Among 13 sheets that contain selenium, we search for one whose electron affinity is 3.581 eV within 0.080 eV. The candidates are calculated one by one with r2SCAN, using VASP 6.6.1. Structural relaxation was done beforehand with PBEsol.

Earlier calculations provide the band gap of every candidate, as summarized in the following table.

\begin{tabular}{lr}
\hline
candidate & band gap (eV) \\
\hline
PtSnSe2S2 & 1.0 \\
Sc2ZnSe4 & 1.3 \\
TaSeSI2 & 1.6 \\
Hf2Se3S & 0.9 \\
Zr2Se3S & 1.2 \\
ZrHf2Se2S4 & 1.1 \\
PbSe & 1.6 \\
Bi2Se3 & 1.5 \\
PtSnSe4 & 1.1 \\
Ti2Se3S & 0.7 \\
Hf3Te2Se2S2 & 0.0 \\
ZrHf2Se6 & 0.8 \\
Mo3Te2Se4 & 1.5 \\
\hline
\end{tabular}

In sheets that contain selenium, as earlier results show, the electron affinity mostly decreases as the band gap becomes larger. This served as our guide in the search.

The search begins with ZrHf2Se2S4. Its electron affinity is 5.096 eV. Too high, so we move to a larger band gap. The candidate TaSeSI2 has 1.6 eV and gives 3.593 eV. Since this crystal meets the target, we stop here.